## On the biaxial strain in the (001) plane required for a given mean nearest-neighbour distance of HfSn3O8 (Cmmm)

Which biaxial strain in the (001) plane brings the mean nearest-neighbour distance of HfSn3O8 (Cmmm) to 2.073 Å, within 0.001 Å? Calculations with SevenNet-0 in SevenNet 0.13.0 can answer this. The available settings are limited to -1.5, -1, -0.5 and 0 %, so the answer has to be taken from among these.

At −1.5 %, the calculation gives 2.064 Å. At this point the result is too low. It is known that stretching a crystal usually moves its atoms apart, so the search moves to −0.5 %. This gives 2.082 Å. A straight line through the last two runs reaches the target at about −1.00 %. The nearest available setting is −1 %, which gave 2.073 Å. That is close enough to the target of 2.073 Å, and the search concludes after three runs.